We sought which of 13 crystals of space group P2_1/m has a mean nearest-neighbour distance of 2.6651 Å, within 0.0300 Å, calculating the mean nearest-neighbour distance one candidate at a time with PET-OMat-S in UPET. The previously known mean atomic masses of the candidates are collected in the following table.

| candidate | mean atomic mass (u) |
|---|---|
| InAu2Sb | 157.63 |
| CoNi2PtSi4 | 60.47 |
| HfNb | 135.70 |
| Ga2InN3 | 49.38 |
| HfTiSi2 | 70.63 |
| Li2Mg2BiAs | 57.73 |
| Hf2VN3 | 74.99 |
| HfTiB2 | 61.99 |
| ZrTaSi2 | 82.09 |
| HfSnS4 | 70.91 |
| TlGeI3 | 131.54 |
| Sc2AlN3 | 26.49 |
| ZrTiS4 | 44.56 |

The choice among the candidates is guided by earlier results for crystals of space group P2_1/m, in which a higher mean atomic mass mostly came with a larger mean nearest-neighbour distance. For the first candidate, HfTiB2, the calculation gives 2.1324 Å. With the result below the target, we turned to TlGeI3, whose mean atomic mass of 131.54 u is higher, and found 2.9766 Å. Being too high, this led us to a candidate with a lower mean atomic mass, namely ZrTaSi2 (82.09 u), for which the calculation gives 2.5590 Å. The search therefore concludes without finding a suitable crystal. According to the guiding rule and the values obtained so far, the mean atomic mass of the wanted crystal should lie between 82.09 u and 131.54 u, but every untried candidate lies outside this window. The nearest value, 2.5590 Å, was found for ZrTaSi2.